### Step by step: choosing the biaxial strain in the (010) plane for a wanted band gap in WAs2O7 (P2_1/c)

Suppose we need the band gap of WAs2O7 (P2_1/c) to be 4.104 eV, to within 0.003 eV. At which biaxial strain in the (010) plane does that happen? Calculations with HSE06@PBE in GPAW can tell us. The structures used here were relaxed beforehand with a different method, LDA. You cannot pick any value you like here. Runs are possible at 0, +0.8, +1.6 and +2.4 %, and at no other settings.

As a first run, we take +2.4 %. This gives 4.158 eV. The first run already used a setting at the end of the range, and its value came out too high. That leaves only the settings on one side of it, so the next run uses +1.6 %. It gives 4.103 eV.

We are now within the tolerance, which ends the search after two runs. If we interpolate between the runs, the setting for exactly 4.104 eV comes out at about +1.615 %.